**Crystals that contain arsenic screened for a given Young's modulus**

The task was to find which of 12 crystals that contain arsenic had a Young's modulus of 119.2 GPa, within 4.0 GPa. The Young's modulus was calculated with SevenNet-0 in SevenNet for one candidate at a time. Earlier calculations had given the mean nearest-neighbour distance for every candidate. The values were as follows.

```
candidate  structure  mean nearest-neighbour distance (Å)
Al3SbAs2       I-4m2                                2.520
Y4As3F3         P2/m                                2.381
Al3BSbAs3       Ima2                                2.293
Al7As6P          R3m                                2.455
In5Sb2As3       Imm2                                2.717
GaB4AsP4         R3m                                2.006
LaAs        P6_3/mmc                                3.021
Ga2SbAs        P-4m2                                2.561
NaMnFeAs2       Cmme                                2.517
GaInAsP       Pmn2_1                                2.476
B6Sb5As         P3m1                                2.227
Cd2AsBr         P3m1                                2.669
```

Among crystals that contain arsenic, earlier results indicated that the Young's modulus was mostly lower where the mean nearest-neighbour distance was larger. The search was guided by this.

We started with Al7As6P, which gave 91.8 GPa. With the result too low, we chose B6Sb5As, whose mean nearest-neighbour distance of 2.227 Å was smaller. Its calculation gave 117.5 GPa. With this result close enough to 119.2 GPa, the search among the crystals was complete.